Here the aim is to adjust the pressure until the lattice parameter c of LiHf2BiO6 (I-42m) comes within 0.01 Å of 8.14 Å. Each run is a calculation with CHGNet 0.3.0 in the chgnet package. The available settings are limited to 0, 4, 8 and 16 GPa, and the answer must be sought among these.

To begin with, we try 16 GPa, and the result is 8.06 Å. The value so far is too low. We know that pressure usually shortens the lattice parameters, so the next setting to try is 8 GPa. It gives 8.14 Å. This is within the tolerance of the target, so the search ends here after two runs.